### Which of the crystals that contain bismuth has the volume per atom we want

So we have 9 crystals that contain bismuth to pick from. Target volume per atom: 23.876 Å³, tolerance 0.600 Å³. Calculations are optB88-vdW in CP2K, one crystal at a time. Here's the mean atomic mass of each candidate. That part is known already.

| candidate | mean atomic mass (u) |
|---|---|
| AlGa5BiAs5 (P3m1) | 79.93 |
| Ca2TaBiO6 (I4/m) | 56.61 |
| GeBiSbTe4 (R3m) | 130.54 |
| In6BiSb5 (P-4m2) | 125.56 |
| BiSbBr6 (R3) | 101.27 |
| Pb2Bi2Te5 (P-3m1) | 163.37 |
| Ca3BiN (Pm-3m) | 68.64 |
| KZnBi (P4/nmm) | 104.49 |
| Bi3SbTeSe3S2 (Cm) | 117.73 |

In crystals that contain bismuth, earlier results link the two. A higher mean atomic mass mostly means a larger volume per atom. We let that steer the choice.

Start with BiSbBr6. It comes out at 35.364 Å³.

Above target. Next is Ca2TaBiO6, whose mean atomic mass is lower, at 56.61 u. We get 14.326 Å³.

Linear estimate: a mean atomic mass of about 76.88 u. Closest remaining: AlGa5BiAs5, at 79.93 u. Value: 25.599 Å³.

A linear estimate from the last two results says: mean atomic mass near 76.37 u. The nearest candidate left is Ca3BiN, with 68.64 u. Result: 23.711 Å³.

That is within the tolerance of the target. So we have found it, after four runs.